**Finding the biaxial strain in the (010) plane at which ZrHfSn2Se8 (C2) reaches a chosen band gap**

To see at which biaxial strain in the (010) plane ZrHfSn2Se8 (C2) attains a band gap of 0.730 eV, within 0.006 eV, we run a sequence of calculations with PBEsol in GPAW. The calculations are limited to a fixed set of settings, namely -3, -2, -1 and 0 %, and no values in between are available.

We begin at 0 % and obtain 0.842 eV. With the first run at one end of the range and its value too high, there is only one direction left to search. -2 % comes next and yields 0.770 eV. The straight line through the two most recent results crosses the target close to -3.1 %. So we run at -3 %, the nearest setting, and get 0.726 eV. This is within the tolerance, and the search is complete after three runs.